For ZnHgSeS (P3m1), we need the thickness of a film with (11-20) faces at which its electron affinity comes to 4.295 eV within 0.040 eV. We find it with PBEsol runs in VASP 6.6.1. Only the settings 4, 6.1, 8.1 and 10.1 Å are available for runs.

At 8.1 Å, the first result is 4.471 eV.

This lies above the target. A second run at 4 Å sets the direction and gives 3.871 eV.

The results at 4 Å and 8.1 Å enclose the target, so 6.1 Å comes next and yields 4.308 eV.

Since this falls within the tolerance, no further run is needed.